### A target bulk modulus among crystals of four elements

The question is which of 13 crystals of four elements reaches a bulk modulus of 39.6 GPa, with a tolerance of 6.0 GPa. PET-OMat-S+D3(BJ) calculations in UPET test one candidate at a time.

The following values of volume per atom for the candidates come from earlier calculations.

| candidate | structure | volume per atom (Å³) |
|---|---|---|
| Ga4Sb2AsP | I-42m | 25.06 |
| Cu4SiCS6 | C2 | 17.28 |
| Al2Ga3InN6 | Cm | 11.77 |
| ZnCu2GeSe4 | I-4 | 21.61 |
| In6Te2Se3S | Cm | 30.91 |
| CsTlICl | P4mm | 45.36 |
| In6TeSe3S2 | Cm | 29.39 |
| YScAlN3 | P3m1 | 11.24 |
| AlGaIn3Sb5 | Cm | 32.45 |
| Zn3Cd2SeS4 | R3m | 22.32 |
| Y2ScInN4 | C2/m | 13.17 |
| WMoSe3S | P2_1/m | 19.33 |
| ScSb3Te2Se4 | R3m | 27.42 |

For crystals of four elements, earlier results show that the bulk modulus is mostly lower when the volume per atom is larger, so the next candidate is chosen with that in mind. Al2Ga3InN6 comes first. Its bulk modulus is 173.3 GPa. Too high, so the search moves to a larger volume per atom. AlGaIn3Sb5, at 32.45 Å³, gives 44.9 GPa. It is therefore the crystal that was sought, and no further candidates need checking.